**Searching among crystals of space group P4/mmm for a crystal with a chosen density**

Which of 10 crystals of space group P4/mmm has a density of 7.4 g/cm³, to within 0.3 g/cm³? The density is calculated for one candidate after another with PBEsol in VASP.

Below, each candidate is listed with its known mean atomic mass.

<table>
<tr><th>candidate</th><th>mean atomic mass (u)</th></tr>
<tr><td>Hf3TiO8</td><td>59</td></tr>
<tr><td>NaBiTe2</td><td>122</td></tr>
<tr><td>Ga2PtRh</td><td>109</td></tr>
<tr><td>Al5PtW2</td><td>87</td></tr>
<tr><td>La2LuAlO6</td><td>58</td></tr>
<tr><td>Ti3Ag5</td><td>85</td></tr>
<tr><td>WTeO6</td><td>51</td></tr>
<tr><td>Sr2ZrCrO6</td><td>41</td></tr>
<tr><td>Mn3Zn4Mo</td><td>65</td></tr>
<tr><td>NbW</td><td>138</td></tr>
</table>

For crystals of space group P4/mmm, earlier results indicate that density is mostly higher where mean atomic mass is higher. The search uses this to pick candidates. Starting with NbW, the calculation gives 13.6 g/cm³. Too high. Next is Mn3Zn4Mo, whose mean atomic mass of 65 u is lower, with a result of 8.1 g/cm³. From the last two results, a straight line points to a mean atomic mass of about 56 u. Closest to that is La2LuAlO6, with 58 u, which gives 7.5 g/cm³. Here the result is within the tolerance around the target 7.4 g/cm³, so this is the crystal sought.